The goal is a mean nearest-neighbour distance of 3.16 Å for LaSb (rock salt), within 0.01 Å. We vary the share of Sb replaced by As and calculate each setting with LDA in Quantum ESPRESSO. Only 0, 25, 50, 75 and 100 % are available as settings for the runs.

We begin with 75 %, which gives 3.08 Å.

The value is too low. With only one run we cannot tell the direction, so a second run at 50 % follows and gives 3.12 Å.

A straight line through the last two runs reaches the target at about 25 %. The nearest available setting is 25 %, which gives 3.16 Å.

That is within the tolerance, so no further runs are needed.

All runs from this page appear in the following table in the order in which they were made.

| share replaced (%) | mean nearest-neighbour distance (Å) |
|---|---|
| 75 | 3.08 |
| 50 | 3.12 |
| 25 | 3.16 |